For 9 crystals that contain zirconium I look for a bulk modulus of 30.8 GPa, allowing 7.0 GPa. The bulk modulus is calculated in MACE with MACE-MPA-0+D3(BJ), one candidate after another. The following table collects the formation energies of the candidates, taken from earlier calculations.

<table>
<tr><th>candidate</th><th>structure</th><th>formation energy (eV/atom)</th></tr>
<tr><td>ZrHfBr4Cl4</td><td>P2</td><td>−1.8866</td></tr>
<tr><td>Zr3Si3N8</td><td>R3</td><td>−1.1703</td></tr>
<tr><td>Zr3HfO8</td><td>R-3m</td><td>−3.5839</td></tr>
<tr><td>ZrHfTiSiO8</td><td>I-4m2</td><td>−3.3678</td></tr>
<tr><td>ZrZnO3</td><td>R3c</td><td>−2.6975</td></tr>
<tr><td>Na2CaZrO4</td><td>P-1</td><td>−2.8595</td></tr>
<tr><td>ZrCdAu6S6</td><td>R3</td><td>−0.2579</td></tr>
<tr><td>CaZrO3</td><td>R-3</td><td>−3.4829</td></tr>
<tr><td>Ba2ZrPbO6</td><td>Fm-3m</td><td>−2.7124</td></tr>
</table>

For crystals that contain zirconium, earlier results show that a lower bulk modulus mostly comes with a higher formation energy. This guides my choice among the candidates. A first calculation, for ZrHfTiSiO8, gives a bulk modulus of 207.2 GPa. To bring the value down I take Zr3Si3N8, whose formation energy of −1.1703 eV/atom is higher. It yields 145.7 GPa. Too high. I therefore pick ZrCdAu6S6, whose formation energy is higher at −0.2579 eV/atom, and obtain 31.5 GPa. The search is complete after three runs, since this is the crystal sought.